### Volume per atom needed for a chosen pressure in AlN (rock salt)

The pressure of AlN (rock salt) should come to -10.5 GPa, give or take 1.0 GPa. We vary the volume per atom and compute the pressure with r2SCAN+D4 in the unnamed plane-wave code. The search is limited to 7.739, 7.994, 8.15, 8.157, 8.32, 8.483 and 8.584 Å³. Runs at other settings are not possible.

At 8.15 Å³, the first run gives 0.2 GPa. Because a smaller volume means a higher pressure, a result that is too high calls for a move toward 8.32 Å³. That run gives -5.4 GPa. A straight line through the last two points gives about 8.475 Å³. The nearest available setting is 8.483 Å³. It yields -10.2 GPa. That matches -10.5 GPa within the tolerance, and the search is done.